Calculations with MACE-MPA-0+D3(BJ) in MACE are used to find the strain along [1-100] under uniaxial stress at which the transverse strain of AlGa3O6 (R3) equals 0.411 % to within 0.070 %. The search is confined to -2.4, -1.2, +1.2 and +2.4 %, since runs are possible at these settings only.

The initial calculation is made at −2.4 % and returns 0.744 %.

Status: the value is too high. It is known that a crystal that is stretched in one direction usually shrinks across it. Setting −1.2 % lies on the side this indicates, and its result is 0.368 %.

This agrees with the target within tolerance, which ends the search.

From the runs, the setting for exactly 0.411 % is estimated by interpolation at about −1.34 %.